We searched for the shear strain between [100] and [001] that brought the mean nearest-neighbour distance of GaIn3As2P2 (P-4m2) to 2.5493 Å, within 0.0007 Å, using PBE calculations performed with VASP. The grid of settings comprised 0, +1.5, +3 and +4.5 % only.

The initial setting was 0 %, giving 2.5587 Å. Since the result from the extreme setting used first was too high, all remaining candidates lay on one side of it. The run with +3 % followed and yielded 2.5493 Å. This was within the tolerance, and the search ended.